The aim is to locate the strain along [010] under uniaxial stress for which the mean nearest-neighbour distance of AlGaInP3 (Cm) comes to 2.398 Å within 0.001 Å, using SevenNet-0 in SevenNet. The calculations can only be done at -4.5, -3, -1.5 and 0 %, not at values in between.

The first run, at -1.5 %, gives 2.408 Å. Because stretching a crystal usually moves its atoms apart, a result that is too high points toward -4.5 %. Running that setting gives 2.398 Å. This is close enough to the target of 2.398 Å, and the search ends after two runs.